# How the biaxial strain in the (001) plane must be set to reach the wanted extinction coefficient at 193 nm in ZnSnP2 (I-42d)

Task: determine the biaxial strain in the (001) plane for which the extinction coefficient at 193 nm of ZnSnP2 (I-42d) equals 2.778 to within 0.006, using HSE06 calculations in VASP. Calculations can only be run at the following settings: -2, -1, 0, +1 and +2 %.

Run 1 at 0 %: 2.757. This is too low, and one run does not show which way to go, so a second run is made at -2 %. It gives 2.808. Linearly, the target would lie at about -0.8 %. The closest setting available is -1 %. It gives 2.779. This is within the tolerance of the target, so the search ends here.